To find which of 10 platinum-doped crystals had a change in volume per atom of 2.90 % (tolerance 0.10 %), I calculated the change in volume per atom candidate by candidate using VASP with PBE.

For each candidate, the distance to the site's neighbours from earlier calculations is shown in the table.

```
candidate  crystal structure                      defect  mean distance to neighbours (Å)
LaRu2Si2              I4/mmm  Pt-doped, cell of 25 atoms                           2.4620
NaMnO2                  C2/m  Pt-doped, cell of 32 atoms                           2.0356
CoSi               CsCl type  Pt-doped, cell of 32 atoms                           2.5313
HfNi2            cubic Laves  Pt-doped, cell of 24 atoms                           2.5345
Cu                       fcc  Pt-doped, cell of 27 atoms                           2.6107
Na3CuO2                 R-3c  Pt-doped, cell of 24 atoms                           1.9477
Al4CuRh                 I422  Pt-doped, cell of 24 atoms                           2.6056
Ag                       fcc  Pt-doped, cell of 27 atoms                           2.9069
MgRuSn4               I4/mcm  Pt-doped, cell of 24 atoms                           2.9270
NiCu                 WC type  Pt-doped, cell of 36 atoms                           2.5769
```

Among platinum-doped crystals, earlier results showed distance to the site's neighbours and change in volume per atom mostly moving in opposite directions: a larger distance to the site's neighbours usually meant a smaller change in volume per atom. This guided the choice.

First I calculated Pt-doped Cu. Its change in volume per atom was 1.44 %. Too low, so I moved to a smaller distance to the site's neighbours and tried Pt-doped LaRu2Si2, whose distance to the site's neighbours is 2.4620 Å. The result was −0.02 %. The step to Pt-doped LaRu2Si2 led away from the target, against expectation, so the distance to the site's neighbours did not tell the whole story. The search continued. Since the value was too low, I went for Pt-doped Na3CuO2, with a smaller distance to the site's neighbours of 1.9477 Å. It came out at 2.85 %. Since that was close enough to 2.90 %, this crystal was the one sought.